Using PBEsol in the unnamed plane-wave code, we look for the biaxial strain in the (010) plane that brings the electronic permittivity of TaNbIn2O8 (P2) to 5.118, within 0.004. The answer has to come from a fixed set of settings, because runs are possible only at -1.5, -0.75, 0, +0.75 and +1.5 %.

The first run, at 0 %, gives 5.149.

The result is above the target. To find the direction, we run at +1.5 % as well, and obtain 5.198.

If we draw a straight line through the last two results, it hits the target near -0.95 %. At -0.75 %, the nearest setting, we obtain 5.131.

A straight line through the last two runs reaches the target at about -1.19 %. The nearest available setting is -1.5 %, which gives 5.118.

With this value inside the tolerance, the search is complete after four runs.

The table below lists every run described above, in the order in which we made them.

| strain (%) | electronic relative permittivity |
|---|---|
| 0 | 5.149 |
| 1.5 | 5.198 |
| -0.75 | 5.131 |
| -1.5 | 5.118 |